## Choosing the biaxial strain in the (010) plane for a wanted mean nearest-neighbour distance of TiWO5 (Pmn2_1)

Question: at which biaxial strain in the (010) plane does the mean nearest-neighbour distance of TiWO5 (Pmn2_1) reach 1.8076 Å, within 0.0007 Å? Calculations with PBE in CP2K answer it. Runs are possible only at -1, -0.5, 0, +0.5 and +1 %.

Starting at −0.5 % gives 1.8002 Å. The value so far is too low. Since stretching a crystal usually moves its atoms apart, the next run uses +0.5 %, which gives 1.8075 Å. This meets the target of 1.8076 Å within tolerance, and no further runs are needed.